We need the share of Te replaced by Se that brings the lattice parameter b of TaMoTe4 (single layer) to 5.9432 Å, within 0.0200 Å. Runs are made with WC in SIESTA 5.4.2. Results can be obtained only for 0, 25, 50, 75 and 100 %.

We begin at 50 % and get 6.0368 Å. Above target. We try 100 % to learn which way to move. It gives 5.8641 Å. A linear estimate puts the target near 77 %. The run at 75 %, the nearest available, gives 5.9531 Å. The result is close enough to 5.9432 Å. The search ends here, after three runs.

The runs above are summarized in the table below, oldest first.

| share replaced (%) | b (Å) |
|---|---|
| 50 | 6.0368 |
| 100 | 5.8641 |
| 75 | 5.9531 |